### Search for a target maximum zone-centre phonon frequency without LO shift among crystals of three elements

To find which of 9 crystals of three elements has a maximum zone-centre phonon frequency without LO shift of 99 cm⁻¹ within 20 cm⁻¹, candidates are calculated singly with PBEsol in VASP. The candidates and their known mean atomic masses are:

| candidate | structure | mean atomic mass (u) |
|---|---|---|
| Ti3AlN2 | P6_3/mmc | 33 |
| TiTaB2 | P4/mmm | 63 |
| LiTlSe2 | I-42d | 92 |
| TiSn2O6 | C2 | 42 |
| Cu4HN | P-43m | 45 |
| ScTlTe2 | P4/mmm | 126 |
| Al4GaP5 | I-4 | 33 |
| Sc2AlN3 | Imm2 | 26 |
| ZnHg2S3 | I-4m2 | 94 |

The choice among crystals of three elements is guided by earlier results. Within crystals of three elements, a higher mean atomic mass mostly comes with a lower maximum zone-centre phonon frequency without LO shift.

First, Cu4HN is calculated: 1373 cm⁻¹. Too high, so the search moves to a higher mean atomic mass. ScTlTe2, with 126 u, gives 105 cm⁻¹. The target is met by ScTlTe2, at 105 cm⁻¹, after two runs.